The share of S replaced by Se at which Mg2TeS (P-6m2) reaches a target density

At which share of S replaced by Se does the density of Mg2TeS (P-6m2) reach 4.08 g/cm³, within 0.03 g/cm³? PBE calculations in Quantum ESPRESSO answer this. Only 0, 33.3, 66.7 and 100 % are available as settings for the runs.

We begin with 66.7 %. The result is 4.27 g/cm³.

The result lies above the target. To find the direction, we run at 33.3 %, which yields 4.08 g/cm³. This matches the target 4.08 g/cm³ within the tolerance, so no further run is needed. The search uses two runs.